**Finding the pressure that gives FeCo9 (P-6m2) the volume per atom we want**

The question was at which pressure the volume per atom of FeCo9 (P-6m2) reaches 10.89 Å³, within 0.02 Å³. I answered it with PBE calculations in VASP. Only 0, 1.5, 3, 4.5 and 6 GPa are available as settings for these runs.

At 1.5 GPa, the first result was 10.81 Å³. With the current value too low, and given that pressure lowers the volume per atom, the sensible next step was 0 GPa. It produced 10.89 Å³. This lands close enough to the target of 10.89 Å³, and the search ended after two runs.